# Target volume per atom for CaCoAgAs2 (I-4m2): a search over the biaxial strain in the (110) plane

I looked for the biaxial strain in the (110) plane at which the volume per atom of CaCoAgAs2 (I-4m2) reaches 17.90 Å³, within 0.01 Å³, by calculating it with PBEsol in VASP. Only -2.25, -1.5, -0.75 and 0 % can be used as settings.

Starting at -1.5 %, I obtain 17.96 Å³. I found the value to be too high. As stretching a crystal usually gives it more volume, the next setting to try was -2.25 %, and it gave 17.90 Å³. That is close enough to the target of 17.90 Å³, and no further runs were needed.